Which of 8 crystals that contain silicon has a minimum direct gap of 2.2 eV? A deviation of up to 0.1 eV is accepted. The minimum direct gap is computed with PBEsol+D3(BJ) in VASP, for one crystal after another. r2SCAN was used for an earlier relaxation of the crystal structures. Each candidate's mean atomic mass is available before the search starts. The values are as follows.

| candidate | mean atomic mass (u) |
|---|---|
| SiCN2 (Pmn2_1) | 17 |
| Ca2SiO4 (I4/mmm) | 25 |
| Zn2SiGeP4 (I-4) | 44 |
| BaSi2 (Pnma) | 64 |
| SnSiO4 (Cmmm) | 35 |
| SiC (P6_3mc) | 20 |
| SiBPN4 (R3) | 18 |
| Zn2SiGeAs4 (I-4) | 66 |

In earlier results for crystals that contain silicon, the mean atomic mass and the minimum direct gap mostly move in opposite directions. Candidates with a higher mean atomic mass are therefore expected to have a smaller minimum direct gap. This guides the choice.

1. The search begins with Ca2SiO4, which gives a minimum direct gap of 5.0 eV.
2. The target is lower than this result. The next choice is BaSi2, whose mean atomic mass is higher, at 64 u. It gives 0.9 eV.
3. The result lies below the target. The search moves to a lower mean atomic mass. The next candidate is Zn2SiGeP4, with 44 u. It yields 1.3 eV.
4. This result is too low. The next candidate therefore has a lower mean atomic mass. It is SnSiO4, with a mean atomic mass of 35 u. Its result is 2.2 eV.

The target of 2.2 eV is met by this crystal. The search stops after four runs.